### Finding the biaxial strain in the (0001) plane that gives Ta3NbCo8 (R3m) a chosen density of states near the Fermi level

The task is to find the biaxial strain in the (0001) plane at which the density of states near the Fermi level of Ta3NbCo8 (R3m) reaches 1.468 states/eV per atom, within 0.007 states/eV per atom. We answer this with PBE calculations in VASP. The available settings are -1.5, 0, +1.5 and +3 %. Calculations at any other setting cannot be requested.

The first run, at +1.5 %, gives 1.522 states/eV per atom. The value is too high. With only one run we cannot tell the direction, so we try -1.5 % next and get 1.453 states/eV per atom. The target lies between the results at -1.5 % and +1.5 %, so the next run is at 0 %, between the two. It gives 1.486 states/eV per atom. No available setting meets the tolerance. The neighbouring settings -1.5 % and 0 % bracket the target of 1.468 states/eV per atom, yet both miss it. Of these, -1.5 % comes closest with 1.453 states/eV per atom. Interpolating linearly between their results puts the target at about -0.8 %.